## A target maximum zone-centre phonon frequency without LO shift among crystals with the Heusler structure

We look for a maximum zone-centre phonon frequency without LO shift of 302.72 cm⁻¹, within 8.00 cm⁻¹, among 12 crystals with the Heusler structure. The candidates are calculated one after the other with PBE, run in VASP.

The volume per atom of each candidate has been calculated before. These results are collected below.

\begin{tabular}{lr}
\hline
candidate & volume per atom (Å³) \\
\hline
NbAlFe2 & 12.894 \\
Ni2PdSn & 14.198 \\
InAg2Au & 19.025 \\
LiGa2Au & 16.544 \\
AlRu2W & 14.286 \\
MgCdAg2 & 18.941 \\
ScAuPb2 & 24.685 \\
TaWMo2 & 16.387 \\
InCdSn2 & 26.869 \\
RuWMo2 & 15.515 \\
AlNi2W & 12.861 \\
Li2MgCd & 18.742 \\
\hline
\end{tabular}

Earlier results for crystals with the Heusler structure show that those with a larger volume per atom mostly have a lower maximum zone-centre phonon frequency without LO shift. We use this to guide the choice.

We begin with RuWMo2. Its maximum zone-centre phonon frequency without LO shift comes out as 168.48 cm⁻¹. The value is below the target. We therefore choose AlNi2W, which has a smaller volume per atom of 12.861 Å³, and obtain 295.71 cm⁻¹. This is within the tolerance of the target, so this crystal is the one we were looking for.